**A target elastic constant C44 among crystals of three elements**

The target is an elastic constant C44 of 122.60 GPa, with a tolerance of 5.00 GPa. There are 9 crystals of three elements to choose from. Each elastic constant C44 comes from a PBEsol calculation in SIESTA. The table below lists the volume per atom of each candidate. These values come from earlier calculations.

```json
[
  {"candidate": "MgGeN2", "structure": "R-3m", "volume per atom (Å³)": 9.7},
  {"candidate": "HgCdSe2", "structure": "P6_3mc", "volume per atom (Å³)": 29.3},
  {"candidate": "HfAlCu", "structure": "half-Heusler", "volume per atom (Å³)": 17.4},
  {"candidate": "Li3TlTe3", "structure": "Pm-3m", "volume per atom (Å³)": 30.3},
  {"candidate": "ScInN2", "structure": "P3m1", "volume per atom (Å³)": 14.9},
  {"candidate": "Si2Ge3Sn3", "structure": "P3m1", "volume per atom (Å³)": 26.8},
  {"candidate": "ScIn3N4", "structure": "Pm-3m", "volume per atom (Å³)": 12.5},
  {"candidate": "NaGaSe2", "structure": "I4/mcm", "volume per atom (Å³)": 22.5},
  {"candidate": "LiHO", "structure": "R3m", "volume per atom (Å³)": 7.5}
]
```

For crystals of three elements, earlier data link volume per atom and elastic constant C44 in opposite directions. A larger volume per atom mostly comes with a lower elastic constant C44. The search follows this link.

The first candidate is HgCdSe2. Its elastic constant C44 comes out as 10.77 GPa.

The value is too low. The next crystal, MgGeN2, has a smaller volume per atom of 9.7 Å³. The result is 131.78 GPa.

A linear estimate from the last two results points to a volume per atom near 11.2 Å³. The closest remaining candidate is ScIn3N4 (12.5 Å³). Its result is 123.86 GPa.

The result is within the tolerance of the target. This crystal is the answer, found after three runs.